### Candidate search for a specified density of states near the Fermi level among films that contain calcium

Among 13 films that contain calcium, a crystal with a density of states near the Fermi level of 0.93 states/eV per atom, within 0.02 states/eV per atom, was sought. Candidates were calculated one after another using PBEsol in GPAW.

Values of mean nearest-neighbour distance for each candidate, taken from earlier calculations, were as follows.

```
candidate,crystal structure,film,mean nearest-neighbour distance (Å)
CaN2(100),I4/mmm,3.5 Å,1.61
CaZn2Ge2(100),P4/nmm,4.2 Å,2.63
CaBi2(001),Cmcm,4.5 Å,3.06
CaAlSi(11-20),P-6m2,8.4 Å,2.67
Ca2GaSb(010),Amm2,9.2 Å,2.92
CaPd2As2(100),I4/mmm,6.4 Å,2.57
Ca2In(010),Pnma,10.6 Å,3.28
Ca3Ag2Au(001),–,"14 Å, Au at the surface",2.94
Ca2MgAgSi2(11-20),–,"9 Å, Ag at the surface",2.70
Ca2Y2As2C(11-20),P-6m2,6.2 Å,2.55
Ba2Ca5(110),–,"14 Å, Ba at the surface",3.80
CaCoAgAs2(100),I-4m2,6.2 Å,2.50
SrCaSi4(11-20),–,"8 Å, Sr at the surface",2.61
```

Earlier results for films that contain calcium showed that those with a larger mean nearest-neighbour distance mostly had a higher density of states near the Fermi level. This guided the choice of candidates.

For the first candidate, Ba2Ca5(110), the calculated density of states near the Fermi level was 1.55 states/eV per atom. To bring the value down toward the target, Ca2GaSb(010) was taken next for its smaller mean nearest-neighbour distance of 2.92 Å. The result was 0.69 states/eV per atom. Being too low, the value called for a crystal with a larger mean nearest-neighbour distance. Ca2In(010), at 3.28 Å, was chosen and gave 0.92 states/eV per atom. With a result within the tolerance around the target of 0.93 states/eV per atom, this crystal was taken as the match after three runs.